Searching crystals of space group C2/m for a target band gap

Among 10 crystals of space group C2/m, we look for a band gap of 4.723 eV, within 0.200 eV. One candidate at a time, PBEsol+D3(BJ) calculations in SIESTA give the band gap.

Previous calculations supply the volume per atom for all candidates. We list them here.

```
candidate  volume per atom (Å³)
Lu2Si2O7                  12.32
In2Si2O7                  11.97
ZnCdCl4                   21.82
Bi4AsIO4                  19.20
In2Ge2O7                  13.04
Ga2O3                     10.51
CsAg3S2                   22.01
Al2O3                      9.28
O                         11.24
BiSbTe2Se                 29.95
```

Earlier results for crystals of space group C2/m show that those with a larger volume per atom mostly have a smaller band gap. We use this to guide the choice. Our first calculation, for Bi4AsIO4, yields 0.000 eV. The result is too low. Next comes Al2O3, whose volume per atom is smaller at 9.28 Å³, and it yields 4.613 eV. The search therefore ends with this crystal as the one we are looking for.